## Which biaxial strain in the (001) plane gives HfO2 (Pca2_1) the wanted mean nearest-neighbour distance

The goal is to find the biaxial strain in the (001) plane at which the mean nearest-neighbour distance of HfO2 (Pca2_1) comes to 2.061 Å, give or take 0.002 Å. The tool for this is PET-MAD-S 1.6, run in UPET 0.3.1. The calculations could be run only at -2, -1, 0, +1 and +2 %.

The first run, at −2 %, gives 2.048 Å. A known effect guides the next step: stretching a crystal usually moves its atoms apart. The value so far is too low. So the search moves to −1 %. That run gives 2.056 Å.

A straight line through the last two runs reaches the target at about −0.4 %. The nearest available setting is 0 %, which gives 2.064 Å. The search stops here with no setting that fits. Neighbouring settings −1 % and 0 % give results on either side of 2.061 Å. Neither is within the tolerance. Setting 0 % comes closest, with 2.064 Å. Linear interpolation puts the target at around −0.4 %.

The table below lists every run described above, in the order in which it was made.

```
strain (%),mean nearest-neighbour distance (Å)
-2,2.048
-1,2.056
0,2.064
```